Looking for the pressure that gives GeO2 (rutile) the wanted mean nearest-neighbour distance

Task: tune the pressure until GeO2 (rutile) has a mean nearest-neighbour distance of 1.883 Å, within 0.001 Å. All runs are PBE in ABINIT. The available settings are limited to 0, 4, 8 and 12 GPa, and the answer must be sought among these.

At 0 GPa the first run comes out at 1.903 Å.

The value so far is too high. Since pressure usually brings the atoms closer together, the next run uses 4 GPa, which gives 1.896 Å.

The linear estimate says about 11.4 GPa. We ran the nearest available setting, 12 GPa, and got 1.884 Å.

That is within the tolerance, so the search stops here after three runs.